At which biaxial strain in its plane does the film height of NiPtO4 (single layer) reach 1.906 Å, within 0.008 Å? Calculations with PET-MAD-S 1.6 in UPET 0.3.1 answer this. Only the settings 0, +1, +2 and +4 % are available for the runs, so the answer has to be one of these.

The search begins with a run at 0 %, which gives 1.984 Å. Next comes +1 %, which gives 1.946 Å. It is chosen because the first run, made at the extreme setting, gave a value that was too high, so only settings on the opposite side are left to try. A linear estimate based on the last two runs gives about +2.1 %. Running at the nearest setting, +2 %, yields 1.907 Å. That result is close enough to 1.906 Å, and the search stops after three runs.